Matching a specified minimum optical phonon frequency among crystals of space group I-4m2

The question is which of 12 crystals of space group I-4m2 has a minimum optical phonon frequency equal to 49.01 cm⁻¹ to within 5.00 cm⁻¹. Candidates are calculated one after another with PBEsol, using Quantum ESPRESSO.

Known values of mean atomic mass for all candidates:

| candidate | mean atomic mass (u) |
|---|---|
| AlGa2P3 | 43 |
| Al3Sb2P | 59 |
| In3SbP2 | 88 |
| Al2GaAs3 | 58 |
| Si2C3 | 18 |
| AlGa2AsP2 | 51 |
| ZrBN2Cl | 33 |
| Al2Ga2InP5 | 46 |
| Al2CuAsSe2 | 58 |
| AlB2SbP2 | 39 |
| ZnHg2Te3 | 142 |
| Al2CuAsS2 | 43 |

For crystals of space group I-4m2, earlier results indicate that mean atomic mass and minimum optical phonon frequency mostly move in opposite directions: a higher mean atomic mass goes with a lower minimum optical phonon frequency. This relation is used to select candidates.

1. Starting with Al2GaAs3, the calculation yields a minimum optical phonon frequency of 77.64 cm⁻¹.
2. Above target. Selecting a higher mean atomic mass: In3SbP2, mean atomic mass 88 u, result 41.84 cm⁻¹.
3. The value is too low. Al3Sb2P, with its lower mean atomic mass of 59 u, is calculated next and yields 58.97 cm⁻¹.

Search terminated without result. From the results so far and the search rule, the sought crystal should have a mean atomic mass between 59 u and 88 u. None of the untried candidates falls in this interval. Closest value obtained: 41.84 cm⁻¹, for In3SbP2.